**Maximum zone-centre phonon frequency without LO shift of Al2Ga (I4/mmm) as a function of pressure**

At which pressure does the maximum zone-centre phonon frequency without LO shift of Al2Ga (I4/mmm) reach 309.77 cm⁻¹, within 2.00 cm⁻¹? Calculations with PBEsol in VASP answer this. The available settings are limited to 0, 2.5, 5 and 7.5 GPa.

At 7.5 GPa, the first result is 324.99 cm⁻¹. The starting setting lay at the limit of the range, and its value exceeded the target. All remaining candidates lay on one side of it. 2.5 GPa was tried next and gave 294.20 cm⁻¹. By a straight line through the two latest values, the target lies at about 5.0 GPa. At 5 GPa, the nearest setting, the result is 311.10 cm⁻¹. The target of 309.77 cm⁻¹ is met within the tolerance, and the search is complete.